At which thickness of a hydrogen-capped film with (110) faces does the ionisation energy of SiSn (zinc blende) come to 4.567 eV, within 0.020 eV? We run PBE calculations in VASP 6.6.1 to find out. We restrict the search to 4.3, 6.4, 8.6 and 10.7 Å, since the setup allows runs at these settings only.

Our first run uses 6.4 Å and returns 4.742 eV.

This is too high, and one run does not show which way to go, so we make a second run at 8.6 Å. It gives 4.622 eV.

The change goes the right way but does not reach the target yet. A run further on, at 10.7 Å, gives 4.557 eV.

This lies within the tolerance, and the search closes after three runs.